The search covered 9 crystals that contain palladium, and the aim was a transverse speed of sound of 1.581 km/s, within 0.060 km/s. The transverse speed of sound was obtained for each candidate in turn with PBEsol in VASP.

The values of the mean atomic mass, known in advance for each candidate, are collected below.

```
candidate   structure  mean atomic mass (u)
PdSi             Pnma                 67.25
BaPd2Bi2       P4/mmm                153.63
SrPdO2         P4/mmm                 56.51
K2PdAs2          Cmcm                 66.89
LiPd7           Fm-3m                 93.99
HgPd3      Cu3Au type                129.96
Pd3Ir      Cu3Au type                127.87
PdPtTe2         P-3m1                139.18
PdPtSi2        Pmc2_1                 89.42
```

For crystals that contain palladium, earlier work had found that the transverse speed of sound tended to be lower when the mean atomic mass was higher. This served as a guide in choosing candidates.

The search began with K2PdAs2, which gave 1.748 km/s.

As the value was above the target, PdSi was calculated next, having a higher mean atomic mass, 67.25 u. It gave 2.959 km/s.

For PdSi, the value moved away from the target rather than toward it. This showed that the mean atomic mass did not decide everything, and the search was continued. Since the result was too high, the search moved to BaPd2Bi2, a crystal with a higher mean atomic mass of 153.63 u. Its value was 1.574 km/s.

It was thus the crystal that had been looked for, with a result matching the target of 1.581 km/s.